## Matching a wanted change in volume per atom within point defects in crystals that contain tantalum

We seek a crystal among 10 point defects in crystals that contain tantalum with a change in volume per atom of 0.65 %, within 0.07 %. The change in volume per atom is computed for one candidate at a time. The calculations use r2SCAN+D3(BJ)-ATM in the unnamed plane-wave code.

The distance to the site's neighbours of every candidate is known from earlier calculations. It is shown below.

```
candidate  crystal structure                      defect  mean distance to neighbours (Å)
TaAs                  I4_1md   W-doped, cell of 36 atoms                            2.584
TaW2Si6                 C2/m  Sc-doped, cell of 45 atoms                            2.687
TaW2Mo2N5               P3m1   C-doped, cell of 40 atoms                            2.170
TaWMoS6                 P3m1   N-doped, cell of 36 atoms                            2.009
HfTa3C4                Pm-3m   B-doped, cell of 32 atoms                            2.253
TaVC2                 P4/mmm  Ti-doped, cell of 32 atoms                            2.135
TaSiC2                  P3m1  Al-doped, cell of 32 atoms                            2.021
YTaO4                   P2/c  Ca-doped, cell of 24 atoms                            2.423
Ba2LaTaO6                R-3  Se-doped, cell of 30 atoms                            2.689
Ta3Mo3N4                P4mm                        5% O                            2.246
```

For point defects in crystals that contain tantalum, distances to the site's neighbours and changes in volume per atom mostly rise together in earlier results. So a larger distance to the site's neighbours points to a larger change in volume per atom. The choice follows this rule.

We start with N-doped TaWMoS6. The result is -0.79 %. The value is too low. We choose B-doped HfTa3C4, whose distance to the site's neighbours is larger, at 2.253 Å. It returns 0.51 %. Too low. The next candidate needs a larger distance to the site's neighbours. We take Ca-doped YTaO4, at 2.423 Å. The result is 0.62 %. This crystal is the one we were looking for. The search ends.